**A search of crystals of four elements by effective hole mass**

The goal is to find which of 9 crystals of four elements has an effective hole mass of 4.018 mₑ, within 0.200 mₑ. The effective hole mass is calculated with AM05 in Quantum ESPRESSO 7.5, one candidate at a time. Earlier calculations provide the band gap of all candidates. These values are listed below.

| candidate | band gap (eV) |
|---|---|
| Cs2TlBiCl6 (Fm-3m) | 2.073 |
| La2YScO6 (P3m1) | 3.285 |
| K2TlBiCl6 (Fm-3m) | 1.972 |
| MgBeCd2Te4 (P3m1) | 1.259 |
| LiScRhSb (F-43m) | 0.956 |
| Sc2HfGeO7 (Cm) | 4.415 |
| ZnCdTeSe (Pmm2) | 0.525 |
| LiYRhSb (F-43m) | 0.850 |
| La2YAlO6 (P3m1) | 2.798 |

We use a trend to guide the search. For crystals of four elements, earlier results link a larger band gap to a larger effective hole mass in most cases. For the first run, I chose MgBeCd2Te4. Its calculated effective hole mass is 0.307 mₑ. Since the value is too low, the search moves to a larger band gap. The next candidate is La2YScO6, with 3.285 eV. It gives 3.950 mₑ. The target of 4.018 mₑ is met within the tolerance. The search over crystals took two runs.